The task is set for Sr2Sb2S3O2 (C2/m). At which biaxial strain in the (001) plane does its density come to 4.57 g/cm³, within 0.02 g/cm³? Calculations with PBEsol in VASP 6.6.1 are used to answer this. Runs are possible only at -2.4, -1.2, 0, +1.2 and +2.4 %.

At -2.4 %, a first value of 4.89 g/cm³ is obtained. The present value is too high. The side to search is set by a known relation: stretching a crystal usually lowers its density. Accordingly -1.2 % is used. It yields 4.81 g/cm³.

From a linear estimate, the target is expected near +2.4 %. So +2.4 % is used, as the closest setting. The result is 4.57 g/cm³. The tolerance is met, so no further runs are needed.